Target: an effective electron mass of 0.174 mₑ, within 0.020 mₑ, among 9 crystals that contain aluminium. Candidates are calculated one at a time with PBEsol in VASP 6.6.1. Structures: relaxed with PBE prior to these calculations. Earlier calculations give the following values of minimum direct gap for the candidates.

```
candidate   structure  minimum direct gap (eV)
K2AlAgCl6       Fm-3m                     2.07
Zn2Al3GaO8         Cm                     2.12
AlGaInN3           Cc                     1.51
LaSc2AlO6        P3m1                     3.10
ScAl2InN4          Pm                     2.08
Al2Ga3InN6         Cm                     1.61
Al5AsP4           R3m                     2.22
CaHfAl2O6         R32                     3.73
SrAl2SnO6          R3                     2.11
```

Guide for the choice: in earlier results on crystals that contain aluminium, those with a larger minimum direct gap mostly had a larger effective electron mass.

Candidate 1, CaHfAl2O6: effective electron mass 0.679 mₑ. Above target. LaSc2AlO6, whose minimum direct gap is smaller at 3.10 eV, gives 1.878 mₑ. LaSc2AlO6 moves the value away from the target. The rule of thumb fails here, and minimum direct gap is not the only factor. The search continues. A candidate with a smaller minimum direct gap should bring the value down. The next one is AlGaInN3, whose minimum direct gap is 1.51 eV, and it gives 0.169 mₑ. With a target of 0.174 mₑ, this crystal meets the criterion, and no further crystals are needed.